The target is a transverse speed of sound of 2.34 km/s (within 0.03 km/s) for In4SbP3 (P-43m). Calculations with MACE-MPA-0 in MACE locate the required share of In replaced by Ga. We considered exclusively the values 0, 25, 50 and 75 %.

A first calculation at 50 % returns 2.48 km/s. This is too high, and one run does not indicate the direction, so a second run at 25 % follows. It gives 2.33 km/s. This value is within the tolerance, and the search stops here after two runs.